Target: a band gap of 1.46 eV (tolerance 0.05 eV) for GaAs (wurtzite), adjusted through the thickness of a film with (10-10) faces. Method: HSE06@PBE, GPAW. Prior to these calculations, the crystal structures were relaxed with PBEsol. Calculations are available only at 3.5, 6.9, 10.4 and 13.9 Å.

Starting at 6.9 Å, the calculation gives 1.71 eV. This is above the target. A single run does not show which direction to take, so a second run was made at 3.5 Å, giving 2.42 eV. Since the last step increased the deviation from the target, 10.4 Å, on the other side, was tried next. It yields 1.61 eV. The target has not yet been reached in this direction. A run further on, at 13.9 Å, gives 1.47 eV. The result at 13.9 Å, 1.47 eV, lies within the tolerance, so the search ends after four runs.

The complete set of runs, in the order performed, is given in the following table.

\begin{tabular}{lr}
\hline
thickness (Å) & band gap (eV) \\
\hline
6.9 & 1.71 \\
3.5 & 2.42 \\
10.4 & 1.61 \\
13.9 & 1.47 \\
\hline
\end{tabular}